This section describes a search for the thickness of a film with (010) faces that brings the density of states near the Fermi level of WP2 (Cmc2_1) to 0.282 states/eV per atom, with a tolerance of 0.010 states/eV per atom. All runs use r2SCAN in VASP 6.6.1. The geometries are those obtained from an earlier relaxation with PBEsol. No setting other than 5.6, 11.1, 16.7 and 22.3 Å can be used in a run.

At 11.1 Å, a value of 0.320 states/eV per atom is obtained in the first run.

The result is too high, and one run does not show which way the setting should be changed. A second run is therefore made at 22.3 Å, giving 0.249 states/eV per atom.

The target is enclosed by the runs at 11.1 Å and 22.3 Å. A setting between them, 16.7 Å, is therefore chosen, and 0.276 states/eV per atom is obtained.

With this result inside the tolerance, the search is complete after three runs.

The runs are summarized in the following table in chronological order.

\begin{tabular}{lr}
\hline
thickness (Å) & DOS within 0.2 eV of the Fermi level (states/eV per atom) \\
\hline
11.1 & 0.320 \\
22.3 & 0.249 \\
16.7 & 0.276 \\
\hline
\end{tabular}